The pressure at which the volume per atom of LaLuAl2O6 (P-3m1) reaches 11.61 Å³, within 0.06 Å³, was sought by calculations at the PET-OMat-S level with UPET. No runs can be carried out except at 0, 5, 10, 15 and 20 GPa.

The search was started at 0 GPa. The result was 12.53 Å³. A value that is too high has been obtained up to this point. Since pressure lowers the volume per atom, the setting 10 GPa is selected next, and the result is 11.85 Å³. The last two results, joined by a straight line, place the target at about 13.5 GPa. At 15 GPa, the nearest setting available, 11.57 Å³ was obtained. This lies within the tolerance, and the search is ended.